The maximum gap near the Fermi level of 9 point defects in crystals that contain silicon is calculated one candidate at a time, with r2SCANh in the unnamed code, until one reaches 0.7 eV within 0.1 eV. Values of the change in volume per atom, taken from earlier calculations, are listed for all candidates.

```
candidate   crystal structure                      defect  change in volume (%)
ZnCu2SiSe4             Pmn2_1                      25% Cd                   1.5
BaSi2                    Pnma  Au-doped, cell of 48 atoms                   0.2
Sr3SiO                   Pnma   S-doped, cell of 40 atoms                   4.2
Si3N4                  P6_3/m                    8.33% Nb                   3.9
Si2N2O                 Cmc2_1   W-doped, cell of 60 atoms                   1.6
ZnAg2SiO4                  Pc  Au-doped, cell of 32 atoms                   1.6
SiO2                    I-42d                    12.5% Li                   6.1
SiC               zinc blende   S-doped, cell of 54 atoms                   1.7
WSi2                   P6_222  Ge-doped, cell of 27 atoms                   0.7
```

Earlier results for point defects in crystals that contain silicon show that a larger change in volume per atom mostly goes with a larger maximum gap near the Fermi level. This guides the choice of candidates. First candidate: SiO2 with 12.5% Li. Its maximum gap near the Fermi level comes out as 4.6 eV. The value lies above the target, so Au-doped BaSi2 is chosen for its smaller change in volume per atom, 0.2 %. It yields 0.8 eV. That is close enough to the target, and this crystal is the one looked for.